For SrMgH4 (Cmc2_1), I look for the pressure at which the minimum direct gap comes to 4.09 eV, within 0.02 eV, using HSE06@PBE in GPAW 26.7.0. Before these calculations, PBE serves to relax the crystal structures. Keep in mind that the setup allows 0, 2, 4 and 6 GPa and nothing else.

Starting at 0 GPa, I get a value of 4.32 eV. The first run was made at an extreme of the available settings, and the value obtained was too high. Only the settings on one side therefore remain, and 4 GPa is taken next. It gives 4.08 eV. That result is close enough to 4.09 eV, and the search ends after two runs.